The question considered here is which pressure brings the density of Al (fcc) to 2.88 g/cm³, to within 0.02 g/cm³. It is answered by calculations in VASP 6.6.1 with PBEsol. Runs were possible at 0, 4, 8 and 16 GPa only, and the discussion below is confined to these settings.

The first calculation, at 0 GPa, gives 2.77 g/cm³. At 8 GPa, the calculation gives 3.00 g/cm³. This setting was selected because the preceding value was too low and because pressure raises the density. A straight line through the last two results reaches the target at about 3.8 GPa. The nearest available setting is 4 GPa, which gives 2.89 g/cm³. This lies within the tolerance, and the search therefore ends after three runs.